The share of Te replaced by Se is sought at which the mean nearest-neighbour distance of ZnCd3Te4 (Amm2) comes to 2.581 Å, to within 0.009 Å. Runs use r2SCAN with VASP. Calculations are available only at 0, 25, 50, 75 and 100 %.

First run: 25 %, giving 2.660 Å. Too high so far. A second run at 75 % fixes the direction and gives 2.581 Å. This is within the tolerance of the target, and the search ends after two runs.